The question: at which share of S replaced by Se does the lattice parameter a of Na2S (antifluorite) reach 6.7075 Å, within 0.0100 Å? Calculations with PET-MAD-S 1.6+D3(BJ) in UPET 0.3.1 answer it. Runs are available only at 0, 25, 50, 75 and 100 %.

We begin at 0 %. The result is 6.4462 Å. The first run used an extreme setting. Its value is too low. Only settings on one side remain. The next run uses 50 %. It gives 6.5740 Å. We moved in the right direction, but too little. The next setting, 75 %, goes further. The result is 6.6395 Å. The last step went the right way but not far enough. So the next run is at 100 %, further on. It gives 6.7059 Å. This meets the target within the tolerance. The search took four runs.